The question here is at which biaxial strain in its plane the film height of HfTe2 (single layer) reaches 3.506 Å, within 0.007 Å. We answer it with PW91 calculations in GPAW. The available settings are limited to 0, +1, +2 and +3 %.

At 0 %, the first calculation yields 3.528 Å.

The first run already used a setting at one end of the range, and its result came out too high. That leaves only the settings on one side, so the next run uses +1 %, which gives 3.492 Å. No setting reaches the target. The settings 0 % and +1 % are neighbours, and the target of 3.506 Å lies between their results, but neither result is within the tolerance. The closer one is +1 %, with 3.492 Å. A straight line between the two results would reach the target at about +0.6 %.